At which pressure does the lattice parameter c of PtIr (C2/m) reach 4.7831 Å, within 0.0020 Å? We answer this with PBE calculations in CP2K 2026.2. Calculations can be done at 0, 2, 4, 6 and 8 GPa only.

We start at 0 GPa. The result is 4.7976 Å.

The current result is too high. It is known that pressure usually shortens the lattice parameters. This points to 4 GPa, which gives 4.7764 Å.

A linear estimate from the last two runs puts the target near 2.7 GPa. We run at 2 GPa, the closest setting, and get 4.7867 Å.

2 GPa and 4 GPa are neighbours, and the target of 4.7831 Å falls between their results. Neither is within the tolerance. No setting meets the target. The nearest result is 4.7867 Å, from 2 GPa. Linear interpolation puts the target at about 2.7 GPa.